The question is which share of Cl replaced by Br brings the formation energy of Cs2SnCl6 (Fm-3m) to −1.41 eV/atom, within 0.01 eV/atom. Calculations with PBEsol in VASP answer it. Runs are possible only at 0, 16.7, 50, 83.3 and 100 %.

At 0 %, the first result is −1.59 eV/atom. The first setting lay at the edge of the range. The resulting value was too low. The search could only continue in one direction. It continued with 16.7 %. The value there is −1.56 eV/atom.

The value improved but still misses the target. The search moves on to 83.3 % and gets −1.44 eV/atom. A straight line through the last two runs reaches the target near 100 %. The nearest available setting is 100 %. It gives −1.41 eV/atom. This matches the target within the tolerance. The search ends here.

Below is the full list of runs, from first to last.

| share replaced (%) | formation energy (eV/atom) |
|---|---|
| 0 | −1.59 |
| 16.7 | −1.56 |
| 83.3 | −1.44 |
| 100 | −1.41 |